Finding the thickness of a film with (11-20) faces at which MgS (wurtzite) reaches a target electron affinity

At which thickness of a film with (11-20) faces the electron affinity of MgS (wurtzite) comes to 3.534 eV, within 0.008 eV, is settled here by calculations with LDA in GPAW. All calculations start from structures relaxed earlier with HSE06. Within this work, runs are possible at 6, 10.1, 14.1 and 18.1 Å and at no other settings.

First, 10.1 Å is tried, giving 3.495 eV. One run does not reveal in which direction a higher value lies, so a second run is made at 6 Å. The result is 3.394 eV. With the last step in the wrong direction, 14.1 Å on the other side comes next, giving 3.539 eV. With this value inside the tolerance, the search is complete after three runs.